This search looks for the biaxial strain in the (001) plane at which the volume per atom of ZrNi4As2 (P4_2/mnm) equals 12.87 Å³, to within 0.03 Å³. All runs are done with PBEsol in VASP. A run can be set up at -2, -1, 0, +1 and +2 %, but not at any other setting.

At 0 %, the first value is 12.98 Å³.

So far the result is too high. It is known that stretching a crystal usually gives it more volume. This points to -1 % as the next setting, which gives 12.85 Å³.

At -1 % the 12.87 Å³ target is reached, with 12.85 Å³. That took two runs.